**Identifying, among crystals of space group P-4m2, a crystal with a given band gap**

Which of 16 crystals of space group P-4m2 comes to a band gap of 1.487 eV, within 0.060 eV, was determined through successive PBE+D3(BJ) calculations in GPAW 26.7.0, one candidate per run. The underlying structures are those obtained from an earlier relaxation with PBEsol. The table below gives the known mean atomic mass of every candidate.

```
candidate    mean atomic mass (u)
KNaHgTe2                   103.58
CdHgS2                      94.28
CdZnS2                      60.48
Al2SbAs                     62.66
GaInSb2                    107.02
MgZnO2                      30.42
Al2Ga3InP6                  46.98
In2SbAs                    106.58
Cd2TeSe                    107.85
Ga2SbAs                     84.03
In5TlBi6                   169.36
InAlSb2                     96.33
In2AsN                      79.64
AlGa2In3As6                 80.03
NaLiHgTe2                   97.14
AlIn5Bi6                   154.58
```

For crystals of space group P-4m2, earlier calculations indicate that the band gap is mostly smaller where the mean atomic mass is higher. The search made use of this. The search begins with In2AsN, which gives 0.000 eV. The result lies below the target, and the search moves to a lower mean atomic mass. For MgZnO2 (30.42 u) the calculation yields 1.988 eV. According to a linear estimate, the target corresponds to a mean atomic mass of about 42.82 u. The candidate closest to this among those left is Al2Ga3InP6 (46.98 u), with a result of 1.461 eV. Al2Ga3InP6 meets the target with 1.461 eV, after three runs.